This search looks for the pressure that brings the mean nearest-neighbour distance of Ni2PtSi2Ge (Pmm2) to 2.3430 Å within 0.0020 Å. All runs use PBE in CP2K. Runs are possible at 0, 4, 8 and 16 GPa only, so the answer has to be one of these settings.

Starting at 8 GPa, the calculation gives 2.3204 Å. The value so far is too low. Since pressure usually brings the atoms closer together, the next setting is 4 GPa, which gives 2.3308 Å. A straight line through the last two runs reaches the target at about -0.7 GPa. The nearest available setting is 0 GPa, which gives 2.3427 Å. This is within the tolerance, and the search ends after three runs.